## Biaxial strain in the (111) plane as a control parameter for the density of TiNi4GeO8 (F-43m)

For TiNi4GeO8 (F-43m), the biaxial strain in the (111) plane is sought at which the density comes to 5.540 g/cm³, with a tolerance of 0.008 g/cm³. The runs are rigid-ion Morse calculations performed in LAMMPS. The set of settings at which runs are possible is limited to 0, +0.75, +1.5 and +2.25 %.

The search begins at +0.75 %, where the value is 5.481 g/cm³.

The current value is too low. It is known that stretching a crystal usually lowers its density. The search therefore moves to 0 %, which yields 5.536 g/cm³. The result is within the tolerance, so the search is complete after two runs.